## Finding the pressure that gives Ba2ZrTiO6 (Fm-3m) a chosen minimum direct gap

Here we search for the pressure that gives Ba2ZrTiO6 (Fm-3m) a minimum direct gap of 2.487 eV, to within 0.010 eV. The calculations are done with PBE, using FLEUR. We cannot choose any setting we like here. The only ones we can run are 0, 5, 10 and 20 GPa.

We begin at 0 GPa. This first run gives 2.338 eV.

A value that is too low at an extreme setting narrows the search a good deal: only the settings on one side are left. Following this, we move on to 10 GPa. The calculation gives 2.486 eV.

We have reached 2.487 eV within the tolerance, and the search ends here.